To find which of 12 crystals of space group R-3m that contain nitrogen has a minimum direct gap of 2.650 eV, within 0.080 eV, we run HSE06 calculations in VASP 6.6.1 on one candidate at a time. All structures had first been relaxed with a separate method, r2SCAN.

We already have the mean atomic mass for all of them, as listed below.

| candidate | mean atomic mass (u) |
|---|---|
| SrZrN2 | 51.7 |
| YSc2In2N5 | 47.8 |
| Li5NCl2 | 15.0 |
| GaAl3N4 | 25.8 |
| Y2ScGaN4 | 43.6 |
| Sc3AlN4 | 27.2 |
| Y6ScGaN8 | 47.5 |
| LuAl2CNO | 45.2 |
| YSc2AlN4 | 32.7 |
| ScAlN2 | 25.0 |
| ScAl2CNO | 23.5 |
| Y6ScInN8 | 50.3 |

Among crystals of space group R-3m that contain nitrogen, a higher mean atomic mass mostly goes with a smaller minimum direct gap, according to earlier results. This helps us choose. Candidate one is SrZrN2, and its minimum direct gap is 1.739 eV. That is too low, so the next crystal should have a lower mean atomic mass: Y2ScGaN4, with 43.6 u. It gives 2.476 eV. Too low. We pick a crystal with a lower mean atomic mass, YSc2AlN4 (32.7 u), and get 2.376 eV. Against the rule of thumb, YSc2AlN4 took us away from the target. The mean atomic mass alone does not decide the result, so the search goes on. Since the value is too low, the next candidate has a lower mean atomic mass: Sc3AlN4 with 27.2 u, giving 2.661 eV. This is the crystal we were looking for.